Our goal is a mean nearest-neighbour distance of 1.939 Å, within 0.030 Å, and the candidates are 13 crystals that contain germanium. Each is calculated separately with MACE-MPA-0 using MACE 0.3.16.

Each candidate's mean atomic mass, known beforehand, appears in the table that follows.

| candidate | structure | mean atomic mass (u) |
|---|---|---|
| Mn4FeCoGe2 | P-4m2 | 60 |
| Mg2GeSnO6 | Cc | 34 |
| Si5GeSnC3 | Cm | 37 |
| ZrGe3O8 | Pmmm | 36 |
| Ta2W2Si7Ge | Pm | 83 |
| TiCo4Ge | P-6m2 | 59 |
| MgZnGeO4 | I2_12_12_1 | 32 |
| Zr2HfGeO8 | I-4 | 47 |
| BaNi2SiGe | I4mm | 71 |
| Pd3PtSi3Ge | Pm | 84 |
| Ge6SnC | Pm | 71 |
| MnGe | P2_13 | 64 |
| Ir4Si3Ge | R3 | 116 |

Since earlier results for crystals that contain germanium show that a higher mean atomic mass mostly goes with a larger mean nearest-neighbour distance, the mean atomic mass of each candidate serves as a guide in choosing which one to try.

We start with Ta2W2Si7Ge, for which the calculation gives 2.614 Å. Since the value lies above the target, we turn to a crystal with a lower mean atomic mass, namely MgZnGeO4 with 32 u, and obtain 1.841 Å. The linear estimate based on the two most recent results is a mean atomic mass of about 38 u. Si5GeSnC3 comes closest among the remaining crystals, at 37 u, and gives 2.022 Å. That result is too high, so a crystal with a lower mean atomic mass comes next: Mg2GeSnO6, whose mean atomic mass is 34 u. It gives 1.887 Å. Being below the target, the result points toward a higher mean atomic mass, so we calculate ZrGe3O8 (36 u) and find 1.927 Å. The calculation for ZrGe3O8 gives 1.927 Å, which meets the target of 1.939 Å. In total, five runs were needed.